For 9 crystals of space group Cm, the aim is to find one with a minimum direct gap of 2.1 eV (tolerance 0.1 eV). The minimum direct gap was obtained one candidate at a time, using RPBE+D3 in GPAW 26.7.0. Geometries were taken from a previous relaxation with PBE. Values of mean atomic mass are known in advance for all candidates and are shown below.

```
candidate     mean atomic mass (u)
MgZn5O6                       37.3
Al3Ga3Sb2As4                  69.4
AlGa3S6                       42.9
Si4GeC5                       24.5
AlGa3Se6                      71.0
Al2AsP                        40.0
AlGa3O6                       33.2
MgZn5S6                       45.3
Sb2Te2Se                     115.5
```

Among crystals of space group Cm, minimum direct gap mostly falls as mean atomic mass rises according to earlier results. This trend was used to pick the next candidate.

Al3Ga3Sb2As4 was calculated first and gives 0.6 eV. This is too low, so a crystal with a lower mean atomic mass is taken next: Si4GeC5, with a mean atomic mass of 24.5 u. It gives 2.1 eV. This crystal meets the tolerance and is the one that was looked for.